Aim: find the biaxial strain in the (111) plane at which the strain normal to the plane of Nb3Sb (Pm-3n) reaches -1.85 %, within 0.20 %. Calculations with r2SCAN in the unnamed plane-wave code answer this. The choice of setting is limited to -2, -1, +1 and +2 %.

Start at +1 %. The run gives -0.94 %. Result so far: too high. From physics, a crystal that is stretched in a plane usually gets thinner across it. The search therefore continues with +2 %, which gives -1.85 %. This lies within the tolerance. The search is complete after two runs.